Finding the thickness of a film with (100) faces at which WO3 (P4/ncc) reaches a given minimum direct gap

At what thickness of a film with (100) faces does the minimum direct gap of WO3 (P4/ncc) reach 1.51 eV, to within 0.08 eV? We answer this with calculations using PBE in CP2K. Before these calculations, the structures were relaxed with PBEsol, a different method. In this exercise the calculations can be carried out only at the settings 5.3, 7.9, 10.5 and 13.2 Å, so the answer must be chosen from among these values.

Starting at 13.2 Å, we find 1.10 eV. The value from the first run, made at an extreme setting, is too low. Because no setting lies further out on that side, the search must turn toward the others, and the next run, with 7.9 Å, gives 1.69 eV. With the target bracketed by the runs at 7.9 Å and 13.2 Å, we take 10.5 Å as the next setting and find 1.46 eV. The result is within the tolerance of the target, so we stop here, having made three runs.